Which of the 11 crystals of space group P2/m that contain molybdenum has a Young's modulus of 171.96 GPa? A result within 10.00 GPa is accepted, and the Young's modulus is obtained for each candidate separately from PET-MAD-S 1.6 calculations in UPET.

The following values of the formation energy are available from earlier calculations.

| candidate | formation energy (eV/atom) |
|---|---|
| ScNbMo2 | 0.0792 |
| Ti2NbMoC4 | -0.7194 |
| TaWMo2 | -0.0728 |
| ZrWMo2N4 | -0.7362 |
| ScVMo2 | 0.0999 |
| HfNbMo2 | -0.0012 |
| TaMo5 | -0.0560 |
| TiTaMo2 | -0.1026 |
| VMo3N4 | -0.6896 |
| NbMo3N4 | -0.6864 |
| TaMo3N4 | -0.6750 |

Among crystals of space group P2/m that contain molybdenum, a higher formation energy has mostly been found to go with a lower Young's modulus. The choice of candidates is guided accordingly.

VMo3N4 is calculated first. The result is 435.98 GPa.

This is too high, so a crystal with a higher formation energy is taken next: ScNbMo2, whose formation energy is 0.0792 eV/atom. It gives 167.36 GPa.

The search is concluded here, as this crystal gives the required value.